## Which biaxial strain in the (001) plane brings the mean nearest-neighbour distance of La2In8Ir (P4/mmm) to a set value?

Which biaxial strain in the (001) plane gives La2In8Ir (P4/mmm) a mean nearest-neighbour distance of 3.0742 Å, to within 0.0020 Å? Runs with r2SCAN in GPAW settle the question. For this task, you pick your runs from 0, +1.2, +2.4 and +3.6 % and from nothing else.

The first run, at +2.4 %, gives 3.1017 Å.

So far the result is too high. We know that stretching a crystal usually moves its atoms apart. This tells us which side to search, and the next run uses +1.2 %, which gives 3.0905 Å.

From a linear estimate, the target lies at about -0.5 %. You run the nearest setting, 0 %, which gives 3.0734 Å.

This lies within the tolerance, so the search stops.